This workflow looks for the biaxial strain in the (0001) plane that brings the density of SiC (P6_3mc) to 3.06 g/cm³, with a tolerance of 0.01 g/cm³. The calculations use PET-OMat-S in UPET 0.3.1. No run can be made at settings other than -1, 0, +1 and +2 %.

Starting at 0 %, the calculation returns 3.17 g/cm³. The current result is too high. Since stretching a crystal usually lowers its density, the next setting is chosen on the side that corrects this, which is +1 %. It gives 3.12 g/cm³. A straight line through the last two runs reaches the target at about +2.2 %. The nearest available setting is +2 %, which gives 3.06 g/cm³. That is close enough to the target of 3.06 g/cm³, and the search stops after three runs.

All of the runs from the steps above are collected here in the order they were carried out.

| strain (%) | density (g/cm³) |
|---|---|
| 0 | 3.17 |
| 1 | 3.12 |
| 2 | 3.06 |